### Tuning the mean nearest-neighbour distance of AlInAs2 (P-4m2) by strain along [100] under uniaxial stress

The strain along [100] under uniaxial stress that brings the mean nearest-neighbour distance of AlInAs2 (P-4m2) to 2.506 Å ± 0.001 Å is sought, using SCAN in VASP. Permitted settings for the runs are -1.6, -0.8, 0, +0.8 and +1.6 %. Intermediate values are not available.

At 0 %, the result is 2.510 Å.

The value is too high. Since stretching a crystal usually moves its atoms apart, the next run uses -1.6 %, which gives 2.502 Å.

A linear estimate from the last two runs puts the target at about -0.80 %. The run at -0.8 %, the closest setting, gives 2.506 Å.

This is close enough to 2.506 Å. The search is complete.